## Tuning the volume per atom of Pt2WMo (Pm) by strain along [001] under uniaxial stress

Target: a volume per atom of 15.51 Å³ for Pt2WMo (Pm), within 0.01 Å³. Setting: strain along [001] under uniaxial stress. Method: r2SCAN in VASP 6.6.1. Calculations are available only at 0, +1.5, +3 and +4.5 %.

The search begins at +4.5 %, with a result of 15.58 Å³.

The current result is too high. It is known that stretching a crystal usually gives it more volume. The search therefore moves to +3 %, which gives 15.51 Å³. The result lies within the tolerance. The search ends after two runs.